## Finding the pressure that gives In3Cu5O4 (Cm) a chosen mean nearest-neighbour distance

For In3Cu5O4 (Cm), the mean nearest-neighbour distance is to reach 1.9128 Å, within 0.0010 Å. The pressure needed for this is found with r2SCAN calculations in VASP. Values can be obtained at 0, 2.5, 5 and 7.5 GPa, but not in between.

A first run is made at 7.5 GPa. The result is 1.8952 Å. The result so far is too low. Since pressure usually brings the atoms closer together, the next setting is 5 GPa. It gives 1.9034 Å. By a linear estimate from the last two runs, the target lies at about 2.1 GPa. The next run is at 2.5 GPa, the closest setting. It gives 1.9129 Å. That is within the tolerance, so no further run is needed.

All runs described above are collected in the following table. They appear in the order of calculation.

| pressure (GPa) | mean nearest-neighbour distance (Å) |
|---|---|
| 7.5 | 1.8952 |
| 5 | 1.9034 |
| 2.5 | 1.9129 |